This search looks for the biaxial strain in the (0001) plane at which the longitudinal speed of sound of InN (wurtzite) hits 5.24 km/s to within 0.02 km/s, using PBEsol as implemented in Quantum ESPRESSO 7.5. The setup allows runs at -3, -1.5, 0, +1.5 and +3 % and at nothing in between.

We start at −3 % and get 5.63 km/s.

With the first run at an end of the range and its value too high, there is just one side left to search. Next in line is 0 %, giving 5.48 km/s.

The value moved toward the target but did not reach it, so we push on to +1.5 %. The result is 5.37 km/s.

From the last two runs, a straight line predicts the target at roughly +3.3 %. The nearest setting on offer is +3 %. It yields 5.25 km/s.

That meets the target of 5.24 km/s within the tolerance, so no further runs are needed.